The aim is to find, among 10 crystals that contain germanium, one with a band gap of 0.55 eV within 0.07 eV. Candidates are calculated one at a time with WC in SIESTA. For each candidate, previous calculations provide the mean nearest-neighbour distance, as shown below.

| candidate | mean nearest-neighbour distance (Å) |
|---|---|
| Zn4Si2GeSnN8 (P1) | 1.86 |
| Ge3N4 (Fd-3m) | 1.94 |
| MgGeAs2 (I-42d) | 2.51 |
| ZrGe2N4 (R3m) | 1.99 |
| Pd4SiGe3 (I4mm) | 2.55 |
| GeBi2Te2Se2 (I-4m2) | 2.94 |
| Ge2Pb5C3 (P3m1) | 2.49 |
| ZrCo6Ge6 (P6/mmm) | 2.44 |
| SiGe (zinc blende) | 2.42 |
| GeSb2Se4 (I-4m2) | 2.81 |

Previous calculations on crystals that contain germanium show a tendency for the band gap to be smaller when the mean nearest-neighbour distance is larger, and this informs the selection.

First, ZrCo6Ge6 is calculated, giving 0.00 eV.

The result falls short of the target, so the search turns to a smaller mean nearest-neighbour distance. With ZrGe2N4, whose mean nearest-neighbour distance is 1.99 Å, the value is 0.71 eV.

The result exceeds the target, so the search turns to a larger mean nearest-neighbour distance. With SiGe, whose mean nearest-neighbour distance is 2.42 Å, the value is 0.57 eV.

This crystal fulfils the requirement. No further candidates are examined.